At which share of Sr replaced by Ba does the Poisson's ratio of Sr (bcc) reach 0.226, within 0.002? We answer this with PBEsol calculations in GPAW. Runs are only possible at the following settings: 0, 25, 50, 75 and 100 %.

The search begins at 50 %, with a result of 0.262. The value is above the target. One run alone cannot tell us the direction, so we try 0 % next and obtain 0.271. That moved away from the target, so we turn around and try 75 %, which yields 0.248. The last step went the right way but not far enough, so we continue to 100 %. It gives 0.227. With the result inside the tolerance around the target of 0.226, the search is complete.